The task is to bring the minimum direct gap of KNbO3 (P4mm) to 4.393 eV, within 0.009 eV, by changing the strain along [100] under uniaxial stress. Each run is an HSE06@PBE calculation in GPAW 26.7.0. The atomic positions and cells had been relaxed with PBEsol before these runs. The available settings are -1, 0, +1 and +2 %. Runs at any other setting are not possible.

At +2 %, the first run gives 4.210 eV. The first run already sat at an end of the range and came out too low. So the search can only move in one direction. We try +1 % next. It gives 4.269 eV. A linear estimate puts the target at about −1.1 %. We choose the nearest setting, −1 %. The run gives 4.387 eV. The value matches 4.393 eV within the tolerance, and no further run is needed.